This section shows how the biaxial strain in the (0001) plane needed for a mean nearest-neighbour distance of 1.4863 Å in BN (P-6m2) can be found by calculation. We accept a deviation of 0.0030 Å and use rev-vdW-DF2 in Quantum ESPRESSO 7.5. The calculations can be carried out only at the following settings: 0, +1, +2 and +3 %.

To begin with, we try 0 %, and the result is 1.4505 Å. Our result is too low, and we use what is known to decide the next step. As stretching a crystal usually moves its atoms apart, the appropriate setting is +2 %. With it we obtain 1.4795 Å. We moved the right way, but not far enough. The next run is therefore at +3 %, further on, and gives 1.4940 Å. The results for +2 % and +3 % bracket the target of 1.4863 Å, and there is no setting between them. Neither result lies within the tolerance. The best we can report is +2 %, which gives 1.4795 Å, together with a linear estimate of about +2.5 % for the setting that would meet the target.